At what pressure is the volume per atom of MgZnCdO3 (Cm) equal to 12.8 Å³, within 0.1 Å³? We settle this with MACE-MPA-0 calculations in MACE 0.3.16. Only the settings 0, 4, 8 and 12 GPa can actually be computed here.

Our first calculation is at 0 GPa, and it gives 13.7 Å³.
We are too high at the moment. Recall that pressure lowers the volume per atom. Following that, we try 4 GPa next, which gives 13.2 Å³.
Going by a straight line through the two latest runs, the target sits at about 7.2 GPa. We run at 8 GPa and obtain 12.8 Å³.
This is within the tolerance, and no further runs are needed.